Which share of Te replaced by S gives ZrSnTe4 (single layer) a lattice parameter b of 7.0054 Å, to within 0.1000 Å? MACE-MPA-0 runs in MACE settle this. The accessible settings are limited to 0, 25, 50, 75 and 100 %.

Starting at 75 %, the result is 6.6925 Å. The result falls short of the target. A second run, at 25 %, shows the direction and gives 7.3674 Å. The last two runs give a linear estimate of about 52 %. At 50 %, the nearest available setting, the result is 6.7927 Å. Result: no setting qualifies. The neighbours 25 % and 50 % bracket 7.0054 Å without reaching the tolerance. 50 % is nearer, with 6.7927 Å. On a straight line between them, 7.0054 Å is reached at about 41 %.

Every run made so far is collected below, earliest first.

```
share replaced (%)   b (Å)
75                  6.6925
25                  7.3674
50                  6.7927
```